**Searching crystals that contain germanium for a crystal with a wanted minimum direct gap**

Among 12 crystals that contain germanium, we look for a minimum direct gap of 0.78 eV, allowing 0.10 eV. Candidates are calculated one after another with revTPSS in VASP. From earlier calculations, the candidates have the following values of volume per atom.

| candidate | volume per atom (Å³) |
|---|---|
| Si3Ge (P3m1) | 20.770 |
| ZrHfGe2O8 (I-4) | 10.553 |
| GePbTeS (R3m) | 26.637 |
| Si3Ge4Sn (P-43m) | 23.182 |
| SiGe (zinc blende) | 21.538 |
| ZrGe2SnO6 (R3m) | 14.019 |
| Zr2SiGeO8 (Imm2) | 10.898 |
| SiGe4 (I-4m2) | 22.518 |
| Ge4SnTe4Se (Cm) | 26.887 |
| SiGe3O8 (P2/m) | 9.243 |
| TiGeSeO2 (Pmm2) | 15.507 |
| Mg4Si2GeSnN8 (P1) | 11.850 |

In earlier results for crystals that contain germanium, candidates with a larger volume per atom were mostly those with a smaller minimum direct gap. This informs which one we try next.

GePbTeS comes first, and its minimum direct gap is 0.55 eV. The result is below the target. Next is Si3Ge4Sn, with a smaller volume per atom of 23.182 Å³, giving 0.24 eV. The result for Si3Ge4Sn breaks the rule of thumb, a reminder that the volume per atom is not the only factor. The search continues. Since the value falls short, we try Si3Ge, whose volume per atom is smaller at 20.770 Å³. It gives 0.75 eV. That matches the target of 0.78 eV, so this is the crystal sought.